The task is to find the pressure that brings the volume per atom of H2C6S2I2O (P-1) to 15.794 Å³. A deviation of up to 0.200 Å³ is accepted. We use PET-MAD-S 1.6+D3(BJ) in UPET 0.3.1. Only the settings 0, 1.5, 3 and 4.5 GPa are available for runs.

We start at 0 GPa. The result is 17.204 Å³. The value so far is too high. It is known that pressure lowers the volume per atom. The next run therefore used 3 GPa and gave 14.801 Å³. Drawing a straight line through the last two results gives about 1.8 GPa. The run at 1.5 GPa, the nearest setting, yields 15.669 Å³. This is within the tolerance, and the search ends.